Goal: find the strain along [11-20] under uniaxial stress at which the transverse strain of MgZnGe2O6 (R3) reaches −0.282 %, within 0.070 %. Calculated with MACE-MPA-0 in MACE 0.3.16. Settings are limited to -2.4, -1.2, +1.2 and +2.4 %. Other values cannot be run.

First calculation at −2.4 % gives 0.753 %. Value too high at this point. A crystal that is stretched in one direction usually shrinks across it, so we try +1.2 % next. The run gives −0.331 %. This is within the tolerance of the target. The search ends.